The task is to find the pressure at which SiGeO4 (P6_3) has a lattice parameter a of 4.6912 Å. A result within 0.0200 Å counts. We use WC in GPAW. Keep in mind that we cannot pick any setting we like. Runs exist for 0, 3, 6, 9 and 12 GPa and nothing else.

The first run is at 6 GPa. It gives 4.8270 Å. We are too high at the moment. Recall that pressure usually shortens the lattice parameters. This points us to 12 GPa, which gives 4.6944 Å. That is within the tolerance, so the search ends.